The aim here is to find the pressure at which Ti2AlCu (Pmmm) attains a lattice parameter a of 2.76 Å, to within 0.01 Å. The answer comes from calculations with PBEsol, run in VASP. Calculations are available only at the following settings: 0, 4, 8, 12 and 16 GPa.

A first calculation at 0 GPa yields 2.84 Å. It is well established that pressure usually shortens the lattice parameters. As the current result was too high, the setting 8 GPa was the sensible next choice, and it returned 2.78 Å. Drawing a straight line through the last two points places the target near 10.7 GPa. The run is made at 12 GPa, the nearest possible setting, and returns 2.76 Å. This meets the target within the tolerance, and three runs were needed in all.